We search 11 crystals of two elements for a longitudinal speed of sound of 3.20 km/s, within 0.10 km/s, calculating one candidate after another with PET-OMat-S as implemented in UPET.

Earlier calculations give the mean nearest-neighbour distance of each candidate, as listed below.

| candidate | structure | mean nearest-neighbour distance (Å) |
|---|---|---|
| Mn3Pd | P-6m2 | 2.4911 |
| NaBr | rock salt | 3.0184 |
| Na9Si4 | P6_3/mmc | 2.8591 |
| NbCo2 | cubic Laves | 2.5127 |
| Rb2Bi3 | Fmmm | 3.4251 |
| Sn3N4 | P6_3/m | 2.0505 |
| Mg2Si | antifluorite | 2.7567 |
| GePb | zinc blende | 2.7927 |
| YGa2 | P6/mmm | 2.6853 |
| Ge9Pb | Imm2 | 2.5238 |
| TaP | I4_1md | 2.5334 |

The choice is guided by earlier results for crystals of two elements: those whose mean nearest-neighbour distance is larger mostly have a longitudinal speed of sound that is lower. Starting with Mg2Si, the calculation gives 7.87 km/s. With the result above the target, we try NaBr, whose mean nearest-neighbour distance of 3.0184 Å is larger. Its result is 3.42 km/s. The last result is too high, which points to a crystal with a larger mean nearest-neighbour distance. For Rb2Bi3, with 3.4251 Å, we get 2.09 km/s. The search ended without a match. Going by the results so far and the rule that guided the search, the wanted crystal should have a mean nearest-neighbour distance between 3.0184 Å and 3.4251 Å, but none of the untried candidates falls in that range. The closest result was that of NaBr, at 3.42 km/s.